### Finding the biaxial strain in the (001) plane that gives Ga2O3 (C2/m) a chosen volume per atom

The biaxial strain in the (001) plane is varied until the volume per atom of Ga2O3 (C2/m) comes to 10.93 Å³, within 0.03 Å³. The runs use GFN1-xTB in tblite 0.8.0. The search is limited to the settings -2, -1, 0, +1 and +2 %, since runs are possible there and nowhere else.

At 0 %, the first value is 11.18 Å³.

So far the result is too high. It is known that stretching a crystal usually gives it more volume. This points to -2 % as the next setting, which gives 10.87 Å³.

The results at -2 % and 0 % bracket the target. The next run is at -1 %, in between, and gives 11.02 Å³.

Among the available settings, none hits the target. The results for -2 % and -1 % bracket 10.93 Å³, and these two settings are neighbours. The better of them is -2 %, with 10.87 Å³. By linear interpolation, the target would be reached at roughly -1.6 %.

For reference, the runs described so far are listed below in their original order.

```
strain (%)  volume per atom (Å³)
0                          11.18
-2                         10.87
-1                         11.02
```